### Finding the shear strain between [110] and [001] at which Al2SbP (P-4m2) reaches a target band gap

We look for the shear strain between [110] and [001] that brings the band gap of Al2SbP (P-4m2) to 0.862 eV (tolerance 0.005 eV), using r2SCAN+D3(BJ) in GPAW 26.7.0. Runs are possible only at 0, +1.2, +2.4 and +3.6 %.

The first run, at 0 %, gives 0.958 eV. The opening run takes an extreme setting. Its value comes out too high, so only the settings on one side stay in play. Next is +1.2 %, which gives 0.948 eV. The step moves toward the target but stops short, so we go further, to +3.6 %, and obtain 0.862 eV. The value falls within the tolerance. No further run is needed.

The table below lists all runs in the order in which they were made.

```
strain (%),band gap (eV)
0,0.958
1.2,0.948
3.6,0.862
```